Target minimum direct gap among crystals that contain gallium

Using PW91 in SIESTA 5.4.2, I calculate the minimum direct gap of 13 crystals that contain gallium one at a time until one gives 3.27 eV within 0.10 eV. I list below the volume per atom of each candidate, as known from earlier calculations.

| candidate | structure | volume per atom (Å³) |
|---|---|---|
| Al2GaN3 | P6_3mc | 11.08 |
| Ga2AsP | P-4m2 | 22.66 |
| GaP | wurtzite | 21.23 |
| ScAl2GaN4 | Pm | 11.95 |
| Al2GaInSbAs3 | P2_1 | 26.73 |
| Ga4As3P | Cm | 23.30 |
| YGaN2 | P-4m2 | 15.12 |
| GaAlP2 | R3m | 21.23 |
| GaAlSb2 | P3m1 | 30.34 |
| SrGaSiH | P3m1 | 19.22 |
| GaInP2 | P3m1 | 23.99 |
| ZnGaTlO4 | R3m | 12.90 |
| CaGa2Se4 | I-4 | 27.22 |

Among crystals that contain gallium, those with a larger volume per atom have mostly shown a smaller minimum direct gap in earlier results. I relied on this when selecting candidates.

I start with GaInP2, whose minimum direct gap comes out at 0.40 eV. Too low, so next comes ScAl2GaN4 with a smaller volume per atom of 11.95 Å³, giving 3.29 eV. This crystal meets the target of 3.27 eV, which ends the search.